Using PBEsol in VASP, we determined the biaxial strain in the (001) plane required for the strain normal to the plane of In2Pt (antifluorite) to equal −2.29 % within 0.20 %. Runs are available at -2, -1, +1 and +2 % and at no other settings.

At −1 %, the initial run gave a value of 1.27 %. It is known that a crystal that is stretched in a plane usually gets thinner across it. With the current value too high, the search moved to +1 %, where the result was −1.17 %. The last two results, joined by a straight line, point to about +1.9 %. A calculation at the nearest available setting, +2 %, gave −2.26 %. With this value inside the tolerance, the search was concluded.